## Finding the pressure that gives Cs2Se (P6_3/mmc) the wanted band gap

To find out at which pressure the band gap of Cs2Se (P6_3/mmc) equals 2.017 eV within 0.020 eV, a series of PBE runs was made in GPAW 26.7.0. The available runs cover 0, 0.5, 1 and 2 GPa, and nothing in between or beyond.

At 0 GPa, the first result is 1.838 eV.

At the end of the range, the first run gave a value that is too low. That leaves settings on one side only. Next is 0.5 GPa, which gives 1.940 eV.

Drawing a straight line through the last two results puts the target near 0.88 GPa. The nearest setting we can use is 1 GPa, with a result of 2.025 eV.

That is within the tolerance, so the search stops here.